At which strain along [010] under uniaxial stress does ScAl2GaN4 (Pm) have a volume per atom of 11.66 Å³, within 0.01 Å³? Calculations with PBEsol in Quantum ESPRESSO 7.5 provide the answer. We cannot choose the setting freely, because runs are possible only at 0, +0.75, +1.5 and +2.25 %.

At 0 %, the starting point, the result is 11.56 Å³. As stretching a crystal usually gives it more volume, and the present value is too low, the search moves towards +1.5 %. With this setting we obtain 11.63 Å³. From a straight line through the two latest points, the target should lie near +2.14 %. The closest setting available, +2.25 %, yields 11.66 Å³. Since this lies within the tolerance, no further runs are needed. In total the search took three runs.